Which of 9 crystals that contain copper has a formation energy of -1.7350 eV/atom, to within 0.0200 eV/atom? To answer this, the formation energy is calculated for one candidate at a time, with r2SCAN in VASP 6.6.1.

For each candidate, the mean nearest-neighbour distance is already known from previous calculations. These values are collected below.

```
candidate     structure  mean nearest-neighbour distance (Å)
MgCd3Cu8          P-4m2                                 2.61
Cu2Pb            I4/mmm                                 2.63
Cu3Pb              R-3m                                 2.61
LiNi3Cu3Ge         Amm2                                 2.48
ZnGa2In2CuO8         Pm                                 1.97
Cu2AgRh         Heusler                                 2.60
CoCuMo2            P3m1                                 2.60
Cu3Ag3Sn2         P-6m2                                 2.79
Cu4SeS             Amm2                                 2.24
```

For crystals that contain copper, previous results indicate that the formation energy is mostly higher where the mean nearest-neighbour distance is larger. The search makes use of this when choosing the next crystal.

The first candidate is Cu3Pb, whose formation energy comes out as 0.1479 eV/atom. That is too high, so the next candidate is a crystal with a smaller mean nearest-neighbour distance: ZnGa2In2CuO8, whose mean nearest-neighbour distance is 1.97 Å. It gives -1.7343 eV/atom. ZnGa2In2CuO8 meets the target with -1.7343 eV/atom, after two runs.